This section searches 8 crystals that contain bismuth for a volume per atom of 13.2 Å³, with a tolerance of 0.5 Å³. Each candidate is calculated in turn with PBE using VASP 6.6.1.

Each candidate's mean atomic mass is known in advance and appears in the following table.

| candidate | structure | mean atomic mass (u) |
|---|---|---|
| BiO4 | I-43m | 54.6 |
| BBi | P6_3/mmc | 109.9 |
| CdBi3O | Pm-3m | 151.1 |
| TaBi2O5 | I4mm | 84.9 |
| Si2Bi2S | I4/mmm | 101.2 |
| CuBiH3 | R-3c | 55.1 |
| BiN | Amm2 | 111.5 |
| Bi3Br4 | P6/mmm | 135.2 |

The choice of candidates is guided by earlier results for crystals that contain bismuth, in which a higher mean atomic mass mostly coincides with a larger volume per atom.

1. For TaBi2O5, the first candidate, the calculation gives 16.0 Å³.
2. The result lies above the target. The search therefore moves to CuBiH3, whose mean atomic mass is lower at 55.1 u, and obtains 12.9 Å³.

The crystal therefore meets the requirement, and no further candidate is examined.